Target for AlAgO2 (P6_3/mmc): a birefringence of -0.169, within 0.006. I vary the strain along [0001] under uniaxial stress and calculate each setting with PBEsol in VASP. I can only run the calculations at 0, +1, +2 and +3 %.

First run at +3 %: -0.058. My first run was at one end of the range of settings, and its value came out too high. That leaves only settings on one side, so I ran +2 % next. It gives -0.099. Taking the last two points as a straight line puts the target at roughly +0.3 %, so I go to 0 %, the nearest setting. It gives -0.172. That is within the tolerance, so I stop here after three runs.